## Selecting from crystals that contain cadmium a crystal with a wanted minimum direct gap

Problem: 13 crystals that contain cadmium are candidates for a minimum direct gap of 2.220 eV, within 0.060 eV. We calculate them one by one with r2SCAN in VASP 6.6.1. All crystal structures had first been relaxed with PBE.

The table below lists the mean atomic mass of each candidate, known in advance.

```
candidate       structure  mean atomic mass (u)
Cd5SeS4               R3m                    77
LiCdPO4               I-4                    31
Zn7CdTe8              R3m                    99
CdPbTeSe              R3m                   132
Al2GaInCd2O8           Pm                    42
Na2CdSnO4           P-6m2                    43
Cd4SeS3              Amm2                    78
CdHgTeS                P2                   118
ScInCdO4             Imma                    48
CdTe          zinc blende                   120
ZnCd2Te3           P6_3mc                   112
CdSnO3               C2/m                    56
BaCd2P2             P-3m1                    85
```

Guide: in earlier results for crystals that contain cadmium, the minimum direct gap is mostly smaller where the mean atomic mass is higher.

Calculating ZnCd2Te3 first yields a minimum direct gap of 1.088 eV. Since the value is too low, Cd5SeS4 follows, its mean atomic mass being lower at 77 u. It yields 1.105 eV. Too low, so the next pick has a lower mean atomic mass: Al2GaInCd2O8, 42 u, giving 1.453 eV. This is too low, so a crystal with a lower mean atomic mass comes next: LiCdPO4, with a mean atomic mass of 31 u. It gives 4.263 eV. Solution. To reach 2.220 eV, the wanted crystal would need a mean atomic mass between 31 u and 42 u, as follows from the results and the search rule. No untried candidate falls in this interval, and the search closes here. The closest value obtained was 1.453 eV, for Al2GaInCd2O8.